Finding the biaxial strain in the (001) plane that gives Fe3Ni2Pd (C2/m) a target volume per atom

This search looks for the biaxial strain in the (001) plane that brings the volume per atom of Fe3Ni2Pd (C2/m) to 11.787 Å³, to within 0.030 Å³, using PBEsol calculations in VASP. Only the settings -2, -1, 0, +1 and +2 % are supported for runs.

At 0 %, the first run yields 11.647 Å³. The current value is too low. Since stretching a crystal usually gives it more volume, the next run uses +2 %, which gives 11.916 Å³.

From the last two runs, a linear estimate places the target at about +1.0 %. At +1 %, the nearest setting available, the result is 11.778 Å³. With this result inside the tolerance, the workflow finishes after three runs.